The question addressed was which of 14 sheets that contain tellurium attains an ionisation energy of 5.395 eV, within 0.040 eV. The ionisation energy was calculated successively for single candidates, using HSE06 with VASP. All structures had been relaxed previously, using r2SCAN+D3(BJ). From earlier calculations, the following values of band gap are available for the candidates.

```
candidate                        form  band gap (eV)
ThTe2I2                  single layer          2.246
InTe       parallel, Te over a hollow          1.630
ThTe3                    single layer          1.475
Sb6Te7Se2                single layer          1.047
Sb2Te3                       3 layers          0.574
Bi4Sb2Te9                single layer          1.144
Bi2Te3                   single layer          1.440
WMoTeSe3                     2 layers          1.443
Bi2Te2S                      2 layers          1.084
CrSiTe3                      2 layers          0.925
CrGeTe3                      2 layers          0.900
MnBi2Te4                     2 layers          1.225
Sb2TeSe2      turned 180°, Se over Se          1.065
BiSbTe2Se                    2 layers          0.826
```

Since, for sheets that contain tellurium, a larger band gap has mostly been accompanied by a higher ionisation energy in earlier results, candidates are chosen with this in view. The first candidate was CrSiTe3, for which an ionisation energy of 5.345 eV was obtained. The value falls short of the target. Accordingly, Sb2TeSe2, whose band gap is larger at 1.065 eV, was calculated next and yielded 5.652 eV. The value exceeds the target. Accordingly, Sb6Te7Se2, whose band gap is smaller at 1.047 eV, was calculated next and yielded 5.358 eV. This crystal meets the tolerance and is recorded as the result of the search, which required three runs.